Among 11 films with (100) faces that contain germanium, we searched for one with a work function of 4.65 eV to within 0.04 eV. Each candidate was calculated in turn with r2SCAN as implemented in VASP 6.6.1.

For each candidate, the mean nearest-neighbour distance has been calculated previously. The values are collected below.

\begin{tabular}{lrrr}
\hline
candidate & crystal structure & film & mean nearest-neighbour distance (Å) \\
\hline
PtIrSiGe(100) & Pmn2\_1 & 5.4 Å & 2.389 \\
LaNi2Ge2(100) & I4/mmm & 4.2 Å & 2.411 \\
NbWGe4(100) & C2/m & 12.5 Å & 2.678 \\
LaScGe(100) & I4/mmm & 4.3 Å & 2.837 \\
W2MoSi4Ge2(100) & Fmm2 & 9.2 Å & 2.531 \\
TiTaSi2Ge2(100) & C2 & 6.4 Å & 2.565 \\
PtIrGe2(100) & Pmn2\_1 & 5.5 Å & 2.443 \\
TiNiGe2(100) & Pmn2\_1 & 3.9 Å & 2.439 \\
PdIrGe(100) & P4/nmm & 7.7 Å & 2.447 \\
WGe2(100) & I4/mmm & 8.3 Å & 2.630 \\
Pt2SiGe(100) & Pmn2\_1 & 7.3 Å & 2.402 \\
\hline
\end{tabular}

Among films with (100) faces that contain germanium, a larger mean nearest-neighbour distance mostly goes with a smaller work function, according to earlier results. We use this to guide the search.

TiTaSi2Ge2(100) was calculated first and gave a work function of 4.28 eV. The value was too low. The next candidate, PdIrGe(100), has a smaller mean nearest-neighbour distance of 2.447 Å, and it gave 4.92 eV. From the last two results, a linear estimate puts the target at a mean nearest-neighbour distance of roughly 2.497 Å. Among those left, W2MoSi4Ge2(100) is nearest with 2.531 Å. It yielded 4.36 eV. The search ended without a match. Given the results so far and the rule that guided the search, the wanted crystal should have a mean nearest-neighbour distance between 2.447 Å and 2.531 Å. None of the untried candidates falls within this interval. The closest result was that of PdIrGe(100), at 4.92 eV.